Which share of Ge replaced by Pb gives GeSiC2 (P3m1) a volume per atom of 11.148 Å³, within 0.100 Å³? Calculations with PBEsol, carried out in the unnamed plane-wave code, settle this. Calculations are available only at 0, 33.3, 66.7 and 100 %.

A first run at 100 % gives 13.947 Å³. The first run used an extreme setting, and its value was too high. Only settings on one side therefore remain. The next run uses 66.7 %. It gives 12.908 Å³. A linear estimate from the last two results points to about 10 %. The closest setting that can be used is 0 %. It yields 11.101 Å³. With this value the target is reached within the tolerance. The search is complete.

The table below lists all runs described above. They appear in the order in which they were made.

\begin{tabular}{lr}
\hline
share replaced (\%) & volume per atom (Å³) \\
\hline
100 & 13.947 \\
66.7 & 12.908 \\
0 & 11.101 \\
\hline
\end{tabular}